Matching a target Debye temperature within crystals with the antifluorite structure

To find a Debye temperature of 601.1 K within 20.0 K among 13 crystals with the antifluorite structure, candidates are calculated one at a time with PBE in VASP. Values of mean nearest-neighbour distance for all candidates, taken from earlier calculations, are as follows.

```
candidate  mean nearest-neighbour distance (Å)
Mg2Pb                                    2.994
Mg2Sn                                    2.948
Na2S                                     2.840
Li2Te                                    2.821
Co2P                                     2.232
Li2Se                                    2.600
Ir2P                                     2.420
Li2O                                     2.003
Mg2Ge                                    2.777
Ca2Si                                    3.105
Li2S                                     2.473
Al2Pd                                    2.574
Cd2Pt                                    2.799
```

The choice uses the trend found earlier for crystals with the antifluorite structure: a larger mean nearest-neighbour distance mostly comes with a lower Debye temperature.

The first candidate, Mg2Sn, gives 300.2 K.

Since the result is too low, we turn to a smaller mean nearest-neighbour distance and take Li2S (2.473 Å). It gives 589.5 K.

This crystal matches the target of 601.1 K within tolerance and is the one sought, found after two runs.